Search over share of Mo replaced by W for AlMo4S8 (F-43m): the Young's modulus should come to 75.9 GPa within 2.0 GPa. Calculations: SevenNet-l3i5, SevenNet 0.13.0. The available settings are 25, 50, 75 and 100 %, and no runs can be made at other values.

Run 1 at 50 % yields 66.7 GPa. The value is below the target, and the direction is not yet known. Second run at 100 % gives 87.0 GPa. Drawing a straight line through the last two results gives about 73 %. 75 % is the nearest setting and yields 76.8 GPa. 75 % gives 76.8 GPa, within tolerance. Search done after three runs.